### How we picked a crystal by its mean nearest-neighbour distance from crystals of space group I-43d

We had 11 crystals of space group I-43d and wanted one with a mean nearest-neighbour distance of 2.733 Å, give or take 0.050 Å. Each candidate took its own SevenNet-l3i5 calculation in SevenNet, one after the other. We already had the mean atomic mass for each candidate, as the table below shows.

| candidate | mean atomic mass (u) |
|---|---|
| Zr3As4 | 81.9 |
| Sn3N4 | 58.9 |
| Hf3N4 | 84.5 |
| In | 114.8 |
| Sn | 118.7 |
| Ge3N4 | 39.1 |
| Si3N4 | 20.0 |
| Zn | 65.4 |
| Al | 27.0 |
| Ge3P4 | 48.8 |
| Zr3P4 | 56.8 |

For crystals of space group I-43d, earlier results suggested that when the mean atomic mass was higher, the mean nearest-neighbour distance was mostly larger too. That steered the choice.

The first candidate was Si3N4, and its mean nearest-neighbour distance came out as 1.756 Å.

It was too low, so we went for a crystal with a higher mean atomic mass. That was Zr3As4, at 81.9 u, and it came out at 2.827 Å.

With the result above the target, we chose Zn, which had a lower mean atomic mass at 65.4 u, and got 2.701 Å.

That matched 2.733 Å, which made this the crystal we had been after.